Which of the crystals that contain selenium has the effective hole mass we need

Out of 9 crystals that contain selenium, we want the one with an effective hole mass of 0.632 mₑ within 0.030 mₑ. The effective hole mass comes from PBE+D3(BJ) calculations in GPAW, done candidate by candidate.

Earlier calculations give the minimum direct gap for each candidate, as listed below.

```json
[
  {"candidate": "W4SeS7", "structure": "Cm", "minimum direct gap (eV)": 1.44},
  {"candidate": "ZrPtSe2S2", "structure": "P2/m", "minimum direct gap (eV)": 0.55},
  {"candidate": "W2TeSe3", "structure": "Pmc2_1", "minimum direct gap (eV)": 0.98},
  {"candidate": "In4TeSe2S", "structure": "Pm", "minimum direct gap (eV)": 0.36},
  {"candidate": "Ga4In2Se3S3", "structure": "Cm", "minimum direct gap (eV)": 0.85},
  {"candidate": "Mo2TeSe3", "structure": "Cm", "minimum direct gap (eV)": 1.06},
  {"candidate": "Ga6TeSe3S2", "structure": "Cm", "minimum direct gap (eV)": 0.90},
  {"candidate": "AlAsSe2S2", "structure": "P-4", "minimum direct gap (eV)": 1.19},
  {"candidate": "W3MoSe2S6", "structure": "P3m1", "minimum direct gap (eV)": 1.11}
]
```

Among crystals that contain selenium, a larger minimum direct gap mostly goes with a larger effective hole mass, according to earlier results. This tells us where to look first.

First up is Ga4In2Se3S3, with a result of 0.265 mₑ. To bring the value up we choose a larger minimum direct gap: AlAsSe2S2 has 1.19 eV and gives 0.638 mₑ. That meets the target of 0.632 mₑ within the tolerance, and the search stops here.